Finding the biaxial strain in the (0001) plane that sets the density of Al2AsP (R3m)

We wish to know the biaxial strain in the (0001) plane at which the density of Al2AsP (R3m) comes to 2.98 g/cm³, give or take 0.01 g/cm³. Calculations with PBEsol, carried out in VASP, will settle the question. We are restricted to the settings 0, +1, +2 and +3 %, since runs are possible at these and at no others.

A first calculation at 0 % yields 3.06 g/cm³.

As the current value is too high and stretching a crystal usually lowers its density, the search moves to +2 %. This gives 2.98 g/cm³.

This meets the target of 2.98 g/cm³ within the tolerance, and the search ends after two runs.